# Setting the band gap of CaSnBi2O6 (R-3) by biaxial strain in the (0001) plane

At what biaxial strain in the (0001) plane does the band gap of CaSnBi2O6 (R-3) reach 2.30 eV, within 0.01 eV? We answer this with PBE+D3(BJ) calculations in SIESTA. The settings open to us are limited to -1.5, -0.75, 0, +0.75 and +1.5 %.

Starting at +0.75 %, we obtain 2.45 eV. Too high, but a single run gives no direction, so we added a run at +1.5 %. It gives 2.49 eV.

The last two points, joined by a straight line, meet the target at about −2.06 %. We used −1.5 %, the nearest setting, which gives 2.30 eV. That is within the tolerance of the target, so the search stops here.